Which of 9 crystals that contain zinc has a band gap of 1.84 eV, within 0.08 eV? This is answered by calculating the band gap of one candidate at a time, with revPBE in FLEUR. All crystal structures in this set come from an earlier relaxation with r2SCAN. Below, the candidates are listed with their mean atomic mass, which did not need to be calculated for the search.

\begin{tabular}{lr}
\hline
candidate & mean atomic mass (u) \\
\hline
Mg2ZnCdSe2S2 (C2/m) & 56.06 \\
MgZn2 (cubic Laves) & 51.69 \\
MgZnO2 (Cmmm) & 30.42 \\
MgZn (Pmma) & 44.84 \\
MgZn4CdO6 (P2/m) & 41.19 \\
CaZnO2 (Cmmm) & 34.36 \\
MgZnIN (R3m) & 57.65 \\
ZnCdIN (R3m) & 79.67 \\
SrZn2N2 (P-3m1) & 49.28 \\
\hline
\end{tabular}

Among crystals that contain zinc, earlier results suggest that the band gap mostly falls as the mean atomic mass rises. The search uses this to choose the next candidate.

First, MgZnO2 is calculated. Its band gap is 2.21 eV.

Too high, so the next choice is CaZnO2, whose mean atomic mass is higher (34.36 u). The result is 1.89 eV.

With this result the search is complete. It took two runs in total.